Here I determine, with PET-OMat-S calculations in UPET, the biaxial strain in the (0001) plane at which Ti2BrN (P-6m2) has a strain normal to the plane of 0.290 % within 0.050 %. I could only run the calculations at -2, -1, +1 and +2 %.

The run at +1 % comes first and gives -0.254 %.
The value so far is too low. Since a crystal that is stretched in a plane usually gets thinner across it, I moved to -1 %, which gave 0.325 %.
This is within the tolerance, so I stopped after two runs.